The minimum direct gap of TiO2 (Pbcn) should come to 3.019 eV, within 0.004 eV. Calculations in the unnamed plane-wave code with r2SCAN show at which strain along [001] under uniaxial stress this happens. Runs are possible only at -0.5, 0, +0.5 and +1 %.

The first try uses 0 % and yields 3.082 eV. This exceeds the target, but one result cannot say which way to move. A second run at -0.5 % gives 3.100 eV.

Moving this way takes us away from the target. At +0.5 %, on the opposite side, we get 3.056 eV. A straight line through the last two runs reaches the target near +1.34 %. The nearest available setting is +1 %, which gives 3.019 eV. This meets the target of 3.019 eV within the tolerance, and the search stops.